## Which thickness of a film with (10-10) faces gives InP (wurtzite) the wanted band gap

Question: at which thickness of a film with (10-10) faces does the band gap of InP (wurtzite) reach 2.542 eV, within 0.040 eV? Answered by calculations with HSE06 in VASP 6.6.1. The crystal structures were relaxed beforehand with PBEsol. Available settings for the runs: 3.6, 7.2, 10.8 and 14.4 Å. No other values can be run.

Starting at 7.2 Å, the result is 1.920 eV.

Result too low, direction unknown from one point. Run at 14.4 Å gives 1.721 eV.

Direction reversed: run at 3.6 Å, giving 2.518 eV.

That meets the target 2.542 eV within tolerance. Search stopped after three runs.